Finding the strain along [010] under uniaxial stress that gives AlGaAsP (Pm) the wanted density

We want the strain along [010] under uniaxial stress that brings the density of AlGaAsP (Pm) to 3.97 g/cm³, allowing 0.01 g/cm³ either way. Calculations with PBEsol in VASP settle this. The workflow supports runs at -4.5, -3, -1.5 and 0 % and at no other settings.

We start at -1.5 %, which gives 3.94 g/cm³. With the value too low at this point, the physics helps: stretching a crystal usually lowers its density. Following that, the next setting is -3 %, which gave 3.97 g/cm³. That falls within the tolerance, which finishes the search after two runs.